## Finding the biaxial strain in the (11-20) plane at which HfCo6Si2Ge4 (P-6m2) has a desired density of states near the Fermi level

Calculations with PBEsol in VASP were used to locate the biaxial strain in the (11-20) plane at which the density of states near the Fermi level of HfCo6Si2Ge4 (P-6m2) came to 0.670 states/eV per atom, within 0.004 states/eV per atom. Only the settings -2, -1, 0, +1 and +2 % were available for the calculations.

A first calculation was performed at +2 % and yielded 0.726 states/eV per atom.
With the first result too high at an end of the available range, all remaining candidates lay on a single side. +1 % was tried next and gave 0.692 states/eV per atom.
Drawing a straight line through the last two points gave an estimate of about +0.4 %. The nearest available setting was 0 %, which gave 0.667 states/eV per atom.
This value fell within the tolerance, so the search was concluded after three runs.